Wanted is the biaxial strain in the (001) plane at which the density of NbCo2 (cubic Laves) comes to 8.97 g/cm³, give or take 0.03 g/cm³. The answer comes from calculations with PET-OMat-S in UPET. Runs are possible only at -3, -1.5, 0, +1.5 and +3 %.

The first run, at 0 %, gives 9.23 g/cm³. So far the value is too high. It is known that stretching a crystal usually lowers its density. This points to +3 % as the next setting. The result is 8.91 g/cm³. The target lies somewhere between the runs at 0 % and +3 %. Next comes a run at +1.5 %, which gives 9.06 g/cm³. Neither +1.5 % nor +3 % gives a result within the tolerance. They are neighbours, and 8.97 g/cm³ lies between their results. The nearest is +3 %, with 8.91 g/cm³. A straight line between the two reaches the target at about +2.4 %.